# ZrCl3 (P6_3/mcm): locating a target mean nearest-neighbour distance as a function of biaxial strain in the (10-10) plane

The biaxial strain in the (10-10) plane required for the mean nearest-neighbour distance of ZrCl3 (P6_3/mcm) to reach 2.535 Å, within a tolerance of 0.001 Å, is located by a series of PBE+D3(BJ) runs in GPAW. Calculations were restricted to -3.6, -2.4, -1.2 and 0 %.

An initial run at 0 % yields 2.539 Å. -1.2 % was tried next, because the value so far was too high and stretching a crystal usually moves its atoms apart. It gave 2.535 Å. The tolerance is therefore satisfied, and the search was completed after two runs.